Solving for biaxial strain in the (001) plane: the strain normal to the plane of Ag2O (Pn-3m)

At which biaxial strain in the (001) plane does the strain normal to the plane of Ag2O (Pn-3m) reach −1.41 %, within 0.30 %? PBEsol calculations in VASP 6.6.1 answer this. Runs are possible at -1.6, -0.8, +0.8 and +1.6 %, and at no other setting.

A first run at −1.6 % returns 3.12 %. The current result is too high. We use the fact that a crystal that is stretched in a plane usually gets thinner across it and choose +0.8 % as the next setting. This run gives −1.57 %. That is close enough to the target −1.41 %, and the search ends. It takes two runs in total. An interpolation between the runs gives about +0.718 % for exactly −1.41 %.